The aim is to find the biaxial strain in its plane at which the film height of ZrTiSnSe6 (single layer) reaches 3.150 Å, to within 0.006 Å. The film height is calculated with MACE-MPA-0 in MACE. Calculations are available only at the following settings: -1.2, 0, +1.2 and +2.4 %.

The first setting tried is -1.2 %, and the value there is 3.265 Å. The first run was made at a setting at one end of the range, and its value was too high, so only settings on one side remain. The next run therefore uses +1.2 %, which gives 3.192 Å. The last two runs, joined by a straight line, point to about +2.6 %. The nearest setting that can be used is +2.4 %, giving 3.154 Å. This is within the tolerance, and the search ends after three runs.